Here is the question. At which strain along [0001] under uniaxial stress does the band gap of TiSiC2 (R3m) reach 1.288 eV, within 0.004 eV? We answer it with PBE calculations in VASP. The catch is that runs exist for -1.6, -0.8, 0, +0.8 and +1.6 % and for nothing in between.

The first run is at 0 %. It gives 1.272 eV. The value is below the target. We do not yet know the direction, so the next run is at +1.6 %. That gives 1.235 eV. Use the last two points for a linear estimate. That gives about -0.69 %. The available setting nearest to it is -0.8 %, with 1.291 eV. That is close enough to the target. The search took three runs.